Net spin moment per atom among crystals that contain gadolinium

The aim is to identify, among 12 crystals that contain gadolinium, a crystal with a net spin moment per atom within 0.05 μB of 2.36 μB. The net spin moment per atom is obtained with PBE in VASP 6.6.1 for a single candidate at a time.

The mean nearest-neighbour distance of each candidate, known from earlier calculations, is listed in the table below.

```
candidate,structure,mean nearest-neighbour distance (Å)
Gd8SeS3O8,P-3m1,2.434
GdInAu,P-62m,2.966
GdAlHg,P6_3/mmc,2.895
GdHgPb,P6_3/mmc,3.165
Gd2CuO4,I4/mmm,2.146
GdYO2,R3m,2.286
GdAl2GaO6,R3,1.957
GdLuO3,P3m1,2.263
GdYO3,P3m1,2.302
GdVO4,I4_1/amd,1.831
GdNiRuSi2,I-4m2,2.506
GdAgS2,R3m,2.581
```

The choice follows a trend seen in earlier results for crystals that contain gadolinium, in which a larger mean nearest-neighbour distance mostly goes with a larger net spin moment per atom.

The first calculation concerns GdAl2GaO6, and the result is 0.70 μB.

A larger mean nearest-neighbour distance is called for, as the last value was too low. For GdInAu, with a mean nearest-neighbour distance of 2.966 Å, the calculation gives 2.38 μB.

Its value lies within the tolerance, and this crystal is accordingly the one that was sought. The search required two runs.